# Mean nearest-neighbour distance of MnCrTl2Cl6 (P4/mmm) as a function of strain along [100] under uniaxial stress

Problem: at which strain along [100] under uniaxial stress does the mean nearest-neighbour distance of MnCrTl2Cl6 (P4/mmm) reach 2.6799 Å, within 0.0020 Å? Calculations with PET-OMat-S in UPET 0.3.1 answer this. The set of settings for which results can be obtained is limited to -3, -2, -1 and 0 %.

Starting at 0 % gives 2.6970 Å. The value so far is too high. Since stretching a crystal usually moves its atoms apart, the next run uses -1 %. It gives 2.6902 Å. The step was in the right direction but too small. At -2 %, further along, the value is 2.6838 Å. The linear estimate from the last two runs is about -2.6 %. The next run is at the nearest setting, -3 %, and gives 2.6749 Å. Result: no setting is within the tolerance. The target 2.6799 Å is bracketed by the neighbours -3 % and -2 %, but both miss it. Closest: -2 %, with 2.6838 Å. Linear estimate for the target: about -2.4 %.

The following table gives all runs in chronological order.

| strain (%) | mean nearest-neighbour distance (Å) |
|---|---|
| 0 | 2.6970 |
| -1 | 2.6902 |
| -2 | 2.6838 |
| -3 | 2.6749 |